**The Drude plasma energy of crystals that contain platinum compared with a target value**

Which of 11 crystals that contain platinum has a Drude plasma energy of 5.17 eV, within 0.09 eV? The Drude plasma energy is calculated with PBEsol in VASP, one candidate at a time. Earlier calculations give the Fermi velocity for every candidate, as listed below.

| candidate | structure | mean Fermi velocity (×10⁵ m/s) |
|---|---|---|
| PtIr | P4/mmm | 4.557 |
| Cu2PtRh | I4/mmm | 2.544 |
| CaPtO2 | R-3m | 1.774 |
| TaPt | P4/nmm | 5.162 |
| CoPt | R-3m | 4.009 |
| Ni2Pt | Immm | 2.684 |
| CoNiPt2 | I-4m2 | 2.852 |
| TiPt | Pmma | 3.419 |
| CoPt | Pmma | 3.168 |
| Cu3Pt | P-6m2 | 8.408 |
| AlCoPt | half-Heusler | 2.224 |

For crystals that contain platinum, previous results suggest a simple guide: where the Fermi velocity is higher, the Drude plasma energy is mostly higher as well. The candidates are picked with this in mind.

The search starts with PtIr, which gives 8.64 eV.

Because this is too high, we try CaPtO2, which has a lower Fermi velocity (1.774 ×10⁵ m/s), and obtain 4.17 eV.

A straight line through the last two results puts the target at a Fermi velocity of about 2.397 ×10⁵ m/s. Of the candidates left, Cu2PtRh comes nearest (2.544 ×10⁵ m/s), and it gives 5.49 eV.

A linear estimate through the last two results gives a Fermi velocity of about 2.357 ×10⁵ m/s. Next is AlCoPt, with 2.224 ×10⁵ m/s, the closest among the remaining candidates. The result is 5.11 eV.

That is within the tolerance of the target, and this crystal is the one we wanted.